The question addressed here was at which pressure the density of ZrMoS4 (Cmmm) would equal 4.20 g/cm³ to within 0.01 g/cm³. It was answered with r2SCAN calculations in VASP 6.6.1. The grid of settings comprised 0, 1, 2 and 3 GPa only.

A first calculation was made at 2 GPa and gave 4.24 g/cm³. The run so far had given a value that was too high. The next setting, 0 GPa, was taken on the side indicated because pressure raises the density. It yielded 4.16 g/cm³.

From the last two points, a linear estimate put the target at roughly 1.0 GPa. The closest setting, 1 GPa, was used next and gave 4.20 g/cm³. This was within the tolerance, and the search ended.